At which share of Zr replaced by Hf does Zr3TiO8 (I-42m) reach a lattice parameter c of 10.480 Å, within 0.006 Å? We answer this with PBE calculations in CP2K 2026.2. Any run has to use one of 0, 33.3, 66.7 and 100 %.

Starting at 33.3 %, the calculation yields 10.503 Å.
This lies above the target. A second run at 100 % sets the direction and gives 10.451 Å.
A straight line through the last two runs reaches the target at about 63 %. The nearest available setting is 66.7 %, which gives 10.479 Å.
This lies within the tolerance of the target, so the search ends after three runs.

All runs, in the sequence in which they were carried out, are collected here.

```
share replaced (%)   c (Å)
33.3                10.503
100                 10.451
66.7                10.479
```